### GaAs (zinc blende): the pressure that gives a chosen density

Search over pressure for GaAs (zinc blende). Target density: 5.45 g/cm³ within 0.03 g/cm³. Each run is a PET-OMAD-S calculation in UPET 0.3.1. Calculations can be done for 0, 2, 4 and 8 GPa and for no other settings.

Starting point: 0 GPa. Result: 5.29 g/cm³. Pressure raises the density. The value so far is too low. So 2 GPa is tried next. It gives 5.44 g/cm³. The value is within the tolerance. The target was 5.45 g/cm³. Runs made: two runs.